Among 10 crystals that contain fluorine, one is sought whose band gap equals 5.601 eV within 0.200 eV. The candidates are calculated one after the other with PBE in FLEUR MaX-R8.1. The geometries used here come from a relaxation carried out beforehand with PBEsol. Already known for all candidates is the mean atomic mass, listed in the table below.

| candidate | structure | mean atomic mass (u) |
|---|---|---|
| Na2BrF | R-3m | 36.2 |
| SrCaF4 | R-3m | 33.9 |
| ScHF2 | P4/mmm | 21.0 |
| KMgF3 | cubic perovskite | 24.1 |
| SrCdSbF | P4/nmm | 85.2 |
| TiTl2F6 | P-3m1 | 63.4 |
| CaClF | P4/nmm | 31.5 |
| RbMnF3 | cubic perovskite | 39.5 |
| BaAgTeF | P4/nmm | 97.9 |
| BaHF | half-Heusler | 52.4 |

The choice is guided by earlier results for crystals that contain fluorine: where the mean atomic mass is higher, the band gap mostly takes a smaller value. For BaAgTeF, the first candidate, the calculation gives 1.695 eV. The result lies below the target. The next choice is therefore BaHF, whose mean atomic mass of 52.4 u is lower. Its result is 3.814 eV. Since the value is too low, a candidate with a lower mean atomic mass is chosen, namely CaClF (31.5 u). The calculation gives 5.651 eV. This crystal therefore satisfies the condition, and the search ends after three runs.